Question: for which strain along [1-100] under uniaxial stress is the mean nearest-neighbour distance of Co3Ni2Si10 (R-3m) equal to 2.2768 Å, within 0.0008 Å? I settle it with calculations at the r2SCAN level in the unnamed code. I can only carry out calculations at -3, -2, -1 and 0 % and at no other setting.

The first run, at -2 %, gives 2.2706 Å. With the value too low, I use the fact that stretching a crystal usually moves its atoms apart and pick -1 % next. This gives 2.2745 Å. A linear estimate from the last two runs puts the target at about -0.4 %. I use the nearest setting, 0 %, and obtain 2.2786 Å. Since -1 % and 0 % are adjacent settings whose results straddle the target of 2.2768 Å, and both fall outside the tolerance, no setting succeeds. I report 0 % as the closest, with 2.2786 Å, and an interpolated estimate of about -0.4 %.